The task is to find one of 15 crystals that contain yttrium whose band gap is 2.810 eV, within 0.100 eV. The band gap is obtained from calculations with r2SCAN in GPAW, made for a single candidate at a time. Before these calculations were made, the structures had been relaxed with a different method, PBEsol. The table below lists the mean atomic mass, already known, for each of the candidates.

| candidate | mean atomic mass (u) |
|---|---|
| YScInN3 (Cmmm) | 48.5 |
| LiYTe2 (R-3m) | 87.8 |
| LaYO3 (P-6m2) | 55.2 |
| Na3CaYSe4 (P-43m) | 57.1 |
| YP (rock salt) | 59.9 |
| Na3CaYS4 (P-43m) | 36.2 |
| Y2GaInN4 (P2/m) | 52.3 |
| YScS2 (P4/mmm) | 49.5 |
| YAlN2 (P3m1) | 36.0 |
| YScSi2O7 (C2) | 27.5 |
| YMg (CsCl type) | 56.6 |
| Y3AlC (Pm-3m) | 61.1 |
| Y2InN3 (P-3m1) | 55.8 |
| YBi (rock salt) | 148.9 |
| YInO3 (R3c) | 50.3 |

Earlier results for crystals that contain yttrium show that those with a higher mean atomic mass mostly have a smaller band gap. This guides the choice among the candidates.

The first candidate is YInO3, whose band gap comes out as 3.324 eV. Since the result exceeds the target, we turn to a higher mean atomic mass and take YP, with 59.9 u, which gives 0.000 eV. The last two results, read as a straight line, place the target at a mean atomic mass of about 51.8 u. This points to Y2GaInN4, the nearest of the remaining candidates at 52.3 u, which gives 2.109 eV. With the value of 3.324 eV for YInO3 as the nearest result, the search has reached its end. What has been computed so far, read together with the rule that shaped the search, requires a mean atomic mass between 50.3 u and 52.3 u. Among the candidates still untried, none has a mean atomic mass in that range.